### The biaxial strain in the (001) plane at which Sc2GeTe2Se2 (I-4m2) reaches a target density

The question here is which biaxial strain in the (001) plane sets the density of Sc2GeTe2Se2 (I-4m2) to 4.939 g/cm³, within 0.010 g/cm³, and we answer it with PET-OMat-S calculations in UPET. The available settings are -1.6, -0.8, 0, +0.8 and +1.6 %, and no others.

Our first run uses 0 % and returns 5.077 g/cm³.
The value so far is too high. Since stretching a crystal usually lowers its density, the next run moves to +1.6 %, which gives 4.939 g/cm³.
The result meets the target within the tolerance, and the search stops after two runs.